For Al2GaInN4 (P-42m), the task is to locate the pressure that gives a band gap of 2.01 eV, with a tolerance of 0.01 eV. The runs are done with PBE in VASP. Runs exist for 0, 2.5, 5 and 7.5 GPa and for no other settings, so the question has to be answered on this grid.

A first calculation at 0 GPa yields 1.77 eV.

Since the first run, made at the end of the range, gave a value that was too low, every setting that could raise it lies on the same side. We take 5 GPa next and find 1.93 eV.

A linear estimate based on the last two runs places the target at roughly 7.5 GPa. At 7.5 GPa, the closest setting we can use, the result is 2.01 eV.

With this value inside the tolerance, the search is complete after three runs.